The aim is to identify, among 15 crystals of two elements, one with a maximum atomic spin moment of 3.403 μB within 0.100 μB. The candidates are calculated one after the other with PBEsol in SIESTA. Relaxation of the crystal structures had been carried out with PBE before the present calculations were made.

From earlier calculations, the density of states near the Fermi level is known for each of the candidates. The table below gives these values.

```
candidate    structure  DOS within 0.2 eV of the Fermi level (states/eV per atom)
Ni3Pt2            C2/m                                                        1.5
ZnNi4             R-3m                                                        1.5
NiPd            P4/nmm                                                        1.5
FeO          NiAs type                                                        0.8
Ni3Pt            Fm-3m                                                        1.8
FeCo2        CdI2 type                                                        1.0
Fe2O3             R-3c                                                        1.1
FeCo            P2_1/m                                                        0.9
Fe4Ni             Fmmm                                                        1.0
Fe2Ni3            C2/m                                                        1.0
Cr3Se4            C2/m                                                        0.3
VO2           P4_2/mnm                                                        0.5
TiIn           WC type                                                        1.5
TaCo2      cubic Laves                                                        1.4
MnCo3             C2/m                                                        1.7
```

In earlier results for crystals of two elements, the maximum atomic spin moment mostly falls as the density of states near the Fermi level rises, a higher density of states near the Fermi level going with a smaller maximum atomic spin moment. This trend guides the selection. As the first candidate, Fe2O3 is taken. Its maximum atomic spin moment comes out as 1.468 μB. Since the value falls short of the target, a candidate with a lower density of states near the Fermi level is chosen, namely VO2 (0.5 states/eV per atom). The calculation yields 1.008 μB. For VO2, the result departs from the target instead of approaching it. The density of states near the Fermi level therefore cannot be the sole guide, and the search goes on. A crystal with a lower density of states near the Fermi level is needed because the last value is too low. The choice falls on Cr3Se4 (density of states near the Fermi level 0.3 states/eV per atom), which gives 3.431 μB. Since this value lies within the tolerance, the crystal is identified as the one that was sought, three runs having been made in all.